# Pressure as a means of setting the lattice parameter a of In (I4/mmm)

The aim is to identify the pressure for which In (I4/mmm) exhibits a lattice parameter a of 3.184 Å within 0.010 Å. The calculations employ PBE as implemented in VASP. Calculations could be carried out only at 0, 2, 4 and 8 GPa.

The first run, at 0 GPa, gives 3.461 Å. The current value is too high. As pressure usually shortens the lattice parameters, the appropriate next setting is 2 GPa, for which the calculation returned 3.402 Å. A straight line through the last two runs reaches the target at approximately 9.4 GPa. The nearest available setting, 8 GPa, gives 3.188 Å. The value thus meets the target of 3.184 Å within the stated tolerance, and the search ends here after three runs.